# What biaxial strain in the (0001) plane gives Pb6SeS5 (P-3m1) the density we are after

The aim was a density of 7.11 g/cm³ for Pb6SeS5 (P-3m1), within 0.01 g/cm³, by adjusting the biaxial strain in the (0001) plane. All runs were PBE calculations in CP2K. The calculations can only be run at 0, +1.5, +3 and +4.5 %.

The first run, at +4.5 %, gave 7.03 g/cm³.

Because stretching a crystal usually lowers its density, a value that is too low tells you which side of the range to search. I therefore went to +3 % and got 7.11 g/cm³. That falls within the tolerance, so no further runs were needed.